The aim here is to find the pressure at which the volume per atom of CdPbS2 (P3m1) comes to 29.27 Å³, within 0.10 Å³. Each step is a PBE calculation run in VASP. Calculations are available only at 0, 1, 2, 3 and 4 GPa, so the answer has to be one of these settings.

Starting at 0 GPa, we find 30.73 Å³. The value so far is too high. Since pressure lowers the volume per atom, the next setting to try is 1 GPa, which gives 29.98 Å³. The linear estimate from the last two runs is about 1.9 GPa. The nearest setting we can use is 2 GPa, giving 29.31 Å³. This is within the tolerance, so the search ends here.